**The volume per atom of Pt2NCl (P-4m2) as a function of biaxial strain in the (001) plane: locating a target value**

We look for the biaxial strain in the (001) plane that brings the volume per atom of Pt2NCl (P-4m2) to 16.01 Å³, allowing a tolerance of 0.03 Å³. The calculations use PET-OMat-S in UPET. Calculations are available only at -1.6, -0.8, 0, +0.8 and +1.6 %, so the answer has to be one of these settings.

A first calculation at 0 % yields 15.77 Å³. The value so far is too low. Since stretching a crystal usually gives it more volume, the next setting to try is +1.6 %, which gives 16.02 Å³. That is close enough to 16.01 Å³, and the search stops after two runs.